Among 10 films with (010) faces, the one with an electron affinity of 3.95 eV, within 0.05 eV, is sought. The electron affinity is calculated for one candidate at a time with PBEsol in VASP.

Values of band gap from earlier calculations are given below for all candidates.

```
candidate           crystal structure                    film  band gap (eV)
Zr3Si3Br2N6F4(010)                  –  7 Å, Br at the surface          2.763
AlGaInP3(010)                    Imm2                   4.0 Å          1.650
Ge2SnSe3(010)                      Cm                   6.0 Å          0.594
InAlN2(010)                    Pmc2_1                  17.3 Å          0.991
MgCd2S3(010)                     Imm2                   6.1 Å          2.234
GaIn2Sb3(010)                    Imm2                  20.3 Å          0.177
TlBS3(010)                     P2_1/c                  17.6 Å          1.699
AgBi2S3Cl(010)                 P2_1/m                   9.9 Å          1.140
Sc4AlN5(010)                     Immm                   6.7 Å          0.346
GeSnTeSe(010)                     R3m                   4.2 Å          0.783
```

In earlier results for films with (010) faces, the band gap and the electron affinity mostly change in opposite directions. This relation, limited to films with (010) faces, served as a guide in the search.

The calculation for TlBS3(010), chosen as the first candidate, gives 3.05 eV.

As the value falls short of the target, a candidate with a smaller band gap is chosen, namely GaIn2Sb3(010) (0.177 eV), which yields 4.26 eV.

The straight line through the latest two results reaches the target near a band gap of 0.567 eV. Ge2SnSe3(010), whose band gap of 0.594 eV is the closest of the remaining candidates, is calculated next and gives 4.06 eV.

Based on a straight line through the last two values, the target lies at a band gap of approximately 0.823 eV. The closest candidate not yet calculated is GeSnTeSe(010), at 0.783 eV, and its result is 3.92 eV.

As this value lies within the tolerance of the target, the search among the crystals was concluded with this candidate.